At which biaxial strain in the (0001) plane does the mean nearest-neighbour distance of LuYSe2F2 (R-3m) reach 2.561 Å, within 0.002 Å? We answer this with calculations using PBE in the unnamed plane-wave code. Only the following settings can be used in a run: -1.6, -0.8, 0, +0.8 and +1.6 %.

Starting at 0 %, the calculation gives 2.581 Å. The next run uses -0.8 % and gives 2.570 Å. This choice follows from two facts: the value so far is too high, and stretching a crystal usually moves its atoms apart. The linear estimate from the last two runs is about -1.45 %. At -1.6 %, the nearest available setting, the result is 2.560 Å. This is within the tolerance, so the search ends.